**Tuning the lattice parameter c of MgTe (P6_3mc) by pressure**

The question was at which pressure the lattice parameter c of MgTe (P6_3mc) reaches 14.7893 Å, within 0.0300 Å. We answered it with PET-OMat-S calculations in UPET. Only the settings 0, 1.5, 3 and 4.5 GPa were available for the runs.

We started at 0 GPa, which gave 15.0008 Å. Because pressure usually shortens the lattice parameters and the last result was too high, the next setting followed directly: 1.5 GPa. Its run gave 14.8015 Å. That result met the target of 14.7893 Å, and no further runs were made.